## Matching a required bulk modulus within a set of crystals that contain magnesium

Let us find, among 9 crystals that contain magnesium, one whose bulk modulus is 21.6 GPa within 3.0 GPa. We calculate the candidates one by one with PBE+D3(BJ) in VASP.

The table below lists the mean nearest-neighbour distance of each candidate, known from earlier calculations.

| candidate | structure | mean nearest-neighbour distance (Å) |
|---|---|---|
| Mg2ZnCl6 | C2/m | 2.4804 |
| MgTe | zinc blende | 2.7760 |
| CaMgHN | I4_1md | 2.1978 |
| MgAl2Se2S2 | R-3m | 2.3020 |
| Mg2Br3Cl | P2/m | 2.5990 |
| MgZnAsI | P3m1 | 2.5570 |
| MgSiN2 | R3m | 1.7824 |
| MgHgI4 | P-4m2 | 2.7886 |
| Sr3MgO4 | Pm-3m | 2.5031 |

To choose the next candidate, we use a trend from earlier results for crystals that contain magnesium: where the mean nearest-neighbour distance is larger, the bulk modulus is mostly lower.

Starting with MgAl2Se2S2, we get 38.7 GPa. That's above the target. Next is Mg2ZnCl6, whose mean nearest-neighbour distance is larger at 2.4804 Å, and it gives 23.5 GPa. That matches the target of 21.6 GPa, so the search ends with this crystal.